At which strain along [100] under uniaxial stress does the mean nearest-neighbour distance of Ga2InSb2As (Cm) come to 2.5742 Å, within 0.0008 Å? Calculations with MACE-MPA-0+D3(BJ) in MACE answer the question. The data set contains runs at 0, +0.8, +1.6 and +2.4 % only.

A first run at 0 % returns 2.5721 Å.

The current value is too low, and stretching a crystal usually moves its atoms apart. The search therefore continues with +0.8 %, where it finds 2.5761 Å.

The search ends without a match. The target of 2.5742 Å lies between the results for the neighbouring settings 0 % and +0.8 %, yet both miss the tolerance. Of the two, +0.8 % comes closest with 2.5761 Å. Linear interpolation puts the target at roughly +0.42 %.